The question is which of 9 crystals of two elements has a longitudinal speed of sound of 4.199 km/s, within 0.200 km/s. The longitudinal speed of sound is calculated for one candidate at a time with PET-OMAD-S in UPET. For reference, mean nearest-neighbour distance is listed below for all candidates, taken from calculations made earlier.

```
candidate   structure  mean nearest-neighbour distance (Å)
OsTe2            Pa-3                                 2.65
HfSe2          P2_1/c                                 2.66
ScB2           P6/mmm                                 2.04
CaAg3      Cu3Au type                                 3.03
CuPt3      Cu3Au type                                 2.72
AlF3        ReO3 type                                 1.81
Hf2Cd          I4/mmm                                 3.05
B6Bi             R-3m                                 1.81
SiSe2        P4_12_12                                 2.27
```

For crystals of two elements, earlier results indicate that the longitudinal speed of sound is mostly lower when the mean nearest-neighbour distance is larger. This trend was applied when selecting candidates.

A first calculation for Hf2Cd yields 3.327 km/s. Too low a value is found, so the search moves to a smaller mean nearest-neighbour distance. For CaAg3, with 3.03 Å, 3.141 km/s is obtained. With CaAg3, the result moved away from the target instead of toward it. The mean nearest-neighbour distance is evidently not all that counts, and further candidates are tried. Since the value is too low, a smaller mean nearest-neighbour distance is looked for. CuPt3 (2.72 Å) is chosen and gives 4.194 km/s. This crystal matches the target of 4.199 km/s within the tolerance and is taken as the result of the search.